**Identifying a candidate with the required electron affinity among films with (100) faces**

Using GPAW with HSE06@PBE, the electron affinity is calculated for candidates from 9 films with (100) faces, one at a time, until one reaches 3.872 eV within 0.100 eV. Structural relaxation was carried out separately, with PBEsol, before the present calculations were run. The band gap of each candidate is known from earlier calculations and is listed below.

```
candidate        crystal structure    film  band gap (eV)
SiGeN2O(100)                  P2_1   9.6 Å          4.406
NbAlO4(100)                   C2/m   5.8 Å          5.796
ZnTl2GeSe4(100)              I-42m  11.9 Å          1.103
Cd3Te2Se(100)                I-4m2   9.0 Å          2.007
SiGeO4(100)                   C2/m  13.1 Å          2.115
K2MgCl4(100)                I4/mmm   9.8 Å          5.876
SnO2(100)                 P4_2/mnm  11.9 Å          2.905
Al2InAsP2(100)                Imm2   4.0 Å          2.733
MgGeN2(100)                 Pna2_1   5.5 Å          2.737
```

Earlier results for films with (100) faces show that those with a larger band gap mostly have a smaller electron affinity, and this guides the choice of candidates. Starting with MgGeN2(100) gives an electron affinity of 3.062 eV. With the value below the target, a candidate with a smaller band gap is needed, and SiGeO4(100) (2.115 eV) gives 5.687 eV. A straight line through the two most recent results gives an estimated band gap of 2.545 eV for the target. Al2InAsP2(100), whose band gap of 2.733 eV is the nearest available, gives 3.391 eV. The search ends without a match. Judging by the results so far and the rule used to guide the search, the sought crystal should have a band gap between 2.115 eV and 2.733 eV, yet none of the untried candidates falls within that range. The closest result was that of Al2InAsP2(100), at 3.391 eV.